TASK calculations in VASP 6.6.1 are used to find, among 9 crystals that contain gallium, one with a band gap of 0.963 eV. A result within 0.200 eV counts as a match. Candidates are calculated one by one. PBEsol was used for the preceding structure relaxation. The mean atomic mass of each candidate is already known and listed below.

\begin{tabular}{lrr}
\hline
candidate & structure & mean atomic mass (u) \\
\hline
MnGaInTe4 & I-4 & 107.13 \\
GaTe & rock salt & 98.66 \\
AlGa3In2Sb3As3 & P1 & 87.99 \\
GaAuS2 & I-42d & 82.70 \\
Ga2O3 & R-3c & 37.49 \\
GaCuS2 & I-42d & 49.35 \\
GdGaO3 & R3c & 54.99 \\
Ga8AsN7 & P3m1 & 45.67 \\
AlGaAsP & Pmm2 & 50.65 \\
\hline
\end{tabular}

Earlier data on crystals that contain gallium link the mean atomic mass to the band gap. A higher mean atomic mass there mostly means a smaller band gap. This directs the search.

AlGa3In2Sb3As3 is calculated first. It gives 0.623 eV.

The result is below the target. The next candidate should have a lower mean atomic mass. GdGaO3, at 54.99 u, gives 5.600 eV.

A linear estimate from the last two results gives a mean atomic mass of about 85.74 u. The closest remaining candidate is GaAuS2, at 82.70 u. The result is 0.908 eV.

That is close enough to 0.963 eV. This crystal is the one looked for.